I searched for the strain along [001] under uniaxial stress that gives TiNbAl2Co4 (Pmm2) a volume per atom of 13.040 Å³, accepting a deviation of 0.006 Å³. All runs used PET-OMat-S with UPET. Calculations can only be run at the following settings: -2, -1, 0, +1 and +2 %.

At 0 %, the calculation gives 13.003 Å³. Because stretching a crystal usually gives it more volume, and the current value is too low, the appropriate next step is +1 %. The run there gives 13.028 Å³. The direction was correct but the step too short, so I went on to +2 %, which gave 13.060 Å³. The target of 13.040 Å³ falls between the results obtained at the neighbouring settings +1 % and +2 %. Neither is within the tolerance, so no setting is found. The closest result is the one for +1 %, namely 13.028 Å³. A linear estimate between the two points gives about +1.4 %.